### Pressure and the density of AlIn4Sb5 (Imm2)

Calculations with PBEsol in VASP show at which pressure the density of AlIn4Sb5 (Imm2) comes to 5.579 g/cm³, within 0.010 g/cm³. The available settings are 0, 0.5, 1, 1.5 and 2 GPa. No others can be used.

The first run, at 0 GPa, gives 5.426 g/cm³. The value so far is too low. It is known that pressure raises the density. The next run therefore used 0.5 GPa and gave 5.489 g/cm³. The last two runs suggest, on a straight line, about 1.21 GPa. So the next run is at 1 GPa, the nearest setting. It gives 5.547 g/cm³. By a linear estimate from the last two runs, the target lies near 1.28 GPa. The closest setting is 1.5 GPa. Its result is 5.603 g/cm³. The search stops here with no match. The results for 1 GPa and 1.5 GPa enclose the target of 5.579 g/cm³, but neither is close enough. Of the two, 1.5 GPa is closer, with 5.603 g/cm³. A linear estimate puts the target at about 1.29 GPa.